Selecting crystals that contain aluminium by their Young's modulus

We sought the crystal among 10 crystals that contain aluminium whose Young's modulus is 59 GPa, within 7 GPa. The Young's modulus was calculated for one candidate at a time with PBE in Quantum ESPRESSO.

The following table reports, for each candidate, the volume per atom obtained in earlier calculations.

| candidate | structure | volume per atom (Å³) |
|---|---|---|
| TaNbAl6 | Cmmm | 15.95 |
| InAlSb2 | P-4m2 | 33.03 |
| Al2Ga2Sb2AsP | Pm | 25.98 |
| AlB2SbP2 | P3m1 | 16.99 |
| GaAl3N4 | P-43m | 10.92 |
| LaAlO3 | R-3c | 11.19 |
| AlInO3 | Cc | 15.41 |
| AlInCu2O4 | P-3m1 | 12.15 |
| AlNi3 | Cu3Au type | 11.34 |
| Al2AsP | P-4m2 | 22.16 |

The search is guided by a trend seen in earlier results for crystals that contain aluminium. In these, a larger volume per atom is mostly accompanied by a lower Young's modulus.

AlInO3 was calculated first and gave a Young's modulus of 103 GPa. With the result above the target, we turned to AlB2SbP2, whose volume per atom of 16.99 Å³ is larger. It yielded 179 GPa. AlB2SbP2 did not follow the rule of thumb, since its result lay further from the target. The volume per atom is thus only a partial guide. Since the value was above the target, we chose a crystal with a larger volume per atom. The choice was Al2Ga2Sb2AsP, at 25.98 Å³, which gave 83 GPa. The value was too high. The next candidate, InAlSb2, has a larger volume per atom of 33.03 Å³, and it gave 60 GPa. It is therefore the crystal that was looked for. The search required four runs.